The question considered is which of 13 crystals of space group I-42d reaches a band gap of 3.07 eV, with a tolerance of 0.10 eV. The band gap is computed candidate by candidate, with PBE0@PBE in GPAW. Before the present calculations, each structure was relaxed with PBE.

The candidates and their known mean atomic mass are as follows.

| candidate | mean atomic mass (u) |
|---|---|
| SiO2 | 20.03 |
| GaAgTe2 | 108.20 |
| GeSn2N4 | 52.30 |
| SnS2 | 60.94 |
| HfSe2 | 112.14 |
| AgBS2 | 45.70 |
| HfS2 | 80.87 |
| Zn2SiO4 | 31.83 |
| GaInN2 | 53.14 |
| ZnBeS2 | 34.63 |
| Hf2GeN4 | 69.38 |
| BeSiN2 | 16.28 |
| SnSe2 | 92.22 |

Earlier results for crystals of space group I-42d show that those with a higher mean atomic mass mostly have a smaller band gap. This guides the choice of the next candidate.

1. The search starts with GaInN2, which gives 1.86 eV.
2. This result is too low. A crystal with a lower mean atomic mass is therefore next. This is Zn2SiO4, with a mean atomic mass of 31.83 u. It gives 5.25 eV.
3. On a straight line through the last two points, the target corresponds to a mean atomic mass of approximately 45.53 u. The nearest remaining crystal, AgBS2 (45.70 u), gives 3.80 eV.
4. The straight line through the two most recent results reaches the target at a mean atomic mass of about 52.68 u. GeSn2N4, whose mean atomic mass of 52.30 u is nearest, yields 2.02 eV.

After four runs, the search is complete and has not found the wanted crystal. The interval from 45.70 u to 52.30 u is where its mean atomic mass is expected to lie, judging by the results so far and the search rule, yet no remaining candidate falls inside it. The value closest to the aim of 3.07 eV was 3.80 eV, obtained for AgBS2.